To see where the volume per atom of VGa (Cmcm) comes to 14.344 Å³ within 0.010 Å³, I varied the biaxial strain in the (001) plane and calculated each case with CHGNet 0.3.0 in the chgnet package. Any run I do has to be at one of -1.5, -0.75, 0, +0.75 and +1.5 %, as no other settings are possible.

I began with 0 %, which gave 14.280 Å³. The last result was too low, and since stretching a crystal usually gives it more volume, +1.5 % was the sensible next setting. That run gave 14.384 Å³.

Following a straight line through the last two results, I expected the target near +0.92 %. So I tried +0.75 %, the nearest setting, and got 14.342 Å³. Close enough to the target, so I stopped here.